Search among antimony-doped crystals that contain sulfur for a crystal with a given substitution energy

Candidates from 12 antimony-doped crystals that contain sulfur are calculated one by one with PET-OMat-S+D3(BJ) in UPET until one has a substitution energy of 1.89 eV within 0.10 eV.

Values of change in volume per atom for all candidates, taken from earlier calculations, are as follows.

| candidate | crystal structure | defect | change in volume (%) |
|---|---|---|---|
| W2Mo2SeS7 | Cm | Sb-doped, cell of 24 atoms | 1.938 |
| HfS3 | P2_1/m | Sb-doped, cell of 32 atoms | 1.955 |
| Mo2TeS3 | P3m1 | Sb-doped, cell of 24 atoms | -0.141 |
| HfSnS4 | Imma | Sb-doped, cell of 24 atoms | 7.198 |
| TiSn2S6 | P-3m1 | Sb-doped, cell of 36 atoms | 1.647 |
| Al3Ga5Se4S4 | P3m1 | Sb-doped, cell of 48 atoms | 1.719 |
| PtSnS4 | P-3m1 | Sb-doped, cell of 24 atoms | 0.202 |
| Ga4TeSeS2 | P3m1 | Sb-doped, cell of 32 atoms | -0.627 |
| Pt3SnSe2S6 | P3m1 | Sb-doped, cell of 36 atoms | -0.035 |
| Cd4Te3S | Pmm2 | Sb-doped, cell of 32 atoms | 1.477 |
| Sn2SeS3 | P3m1 | Sb-doped, cell of 24 atoms | 0.211 |
| TiSn2Se5S | P3m1 | Sb-doped, cell of 36 atoms | 0.483 |

Previous results for antimony-doped crystals that contain sulfur link a larger change in volume per atom mostly to a higher substitution energy, and the choice is based on this.

1. We start with Sb-doped Sn2SeS3, whose substitution energy comes out as 1.00 eV.
2. A larger change in volume per atom should raise the result, so Sb-doped W2Mo2SeS7 (1.938 %) is calculated next, giving 2.21 eV.
3. Linearly, the last two results point to a change in volume per atom of about 1.481 %. Among the remaining candidates, Sb-doped Cd4Te3S (1.477 %) is closest. It gives 1.86 eV.

This crystal matches the target of 1.89 eV within tolerance and is the one sought, found after three runs.